The task is to determine the thickness of a hydrogen-capped film with (111) faces at which the electron affinity of C (diamond) reaches 0.76 eV, within 0.01 eV. This is addressed by calculations with HSE03 in the unnamed code. Prior to these calculations, all structures were relaxed with PBEsol. Calculations are available only at the following settings: 4.1, 6.2, 8.2 and 10.3 Å.

An initial run is made at 8.2 Å and gives 0.69 eV.

The result lies below the target. To establish the direction, a second run is carried out at 6.2 Å, which yields 0.76 eV.

This satisfies the tolerance, and the search is concluded.